### Finding the strain along [11-20] under uniaxial stress that gives Li2ZrN2 (P-3m1) a chosen minimum direct gap

At what strain along [11-20] under uniaxial stress does the minimum direct gap of Li2ZrN2 (P-3m1) reach 2.423 eV, to within 0.005 eV? We answer this with calculations using PBE in CP2K. Structural relaxation was done beforehand, with PBEsol. The runs are restricted to -1, 0, +1 and +2 %, and no other settings can be used.

The first run, at 0 %, gives 2.407 eV.

Since the value is too low and one run cannot indicate the direction, we try +2 % next. This gives 2.434 eV.

A linear estimate from the last two runs puts the target at about +1.2 %. The nearest setting we can use is +1 %, giving 2.421 eV.

This result is close enough to the target, so no further runs are needed.